This section looks for the pressure at which the density of NaEuZn2 (P4/mmm) is 5.482 g/cm³, within 0.020 g/cm³. All runs use PET-OMat-S in UPET 0.3.1. The accessible settings are limited to 0, 1, 1.5 and 2 GPa, and no intermediate values can be run.

The first run, at 0 GPa, gives 5.002 g/cm³. Physically, pressure raises the density. The value so far being too low, the next run uses 1 GPa and produces 5.247 g/cm³. From a linear estimate through the last two runs, the target lies near 1.96 GPa. The run at 2 GPa, the closest available, gives 5.476 g/cm³. The search is complete, since this value is within the tolerance.